The question is at which biaxial strain in the (001) plane the volume per atom of GeSn (Pmna) reaches 28.66 Å³, within 0.03 Å³. Calculations with rSCAN in VASP are used to answer it. The accessible settings are limited to -0.5, 0, +0.5 and +1 %, and the answer is therefore confined to these values.

The first run, at 0 %, gave 28.82 Å³. Given that stretching a crystal usually gives it more volume, a value that is too high indicates on which side the next setting should lie. Accordingly, -0.5 % was chosen and gave 28.65 Å³. The result agrees with the target of 28.66 Å³ within the tolerance, so no further runs are needed. The search took two runs.